## Target band gap for CO2 (rutile): search over the pressure

Sought is the pressure at which CO2 (rutile) has a band gap of 8.44 eV (within 0.01 eV). Calculations with HSE06+D3 in VASP 6.6.1 are used for this. Runs can be performed at the following settings only: 0, 1, 2, 3 and 4 GPa.

A first run at 0 GPa gives 8.32 eV. Too low a value was returned by the first run, made at an extreme setting. This left settings on a single side, of which 1 GPa was taken next. It gave 8.37 eV. The last two runs are joined by a straight line, which meets the target at about 2.4 GPa. The nearest setting, 2 GPa, gives 8.42 eV. The value moved toward the target without reaching it. Going further, to 3 GPa, gives 8.47 eV. Since no setting lies between 2 GPa and 3 GPa, and neither of their results is within the tolerance of the target, the search stops here. The target of 8.44 eV is bracketed by the two results. The closest result is 8.42 eV, at 2 GPa, and a straight-line estimate gives about 2.4 GPa for 8.44 eV.

All runs described above are listed in the table below, in the order in which they were carried out.

```
pressure (GPa)  band gap (eV)
0                        8.32
1                        8.37
2                        8.42
3                        8.47
```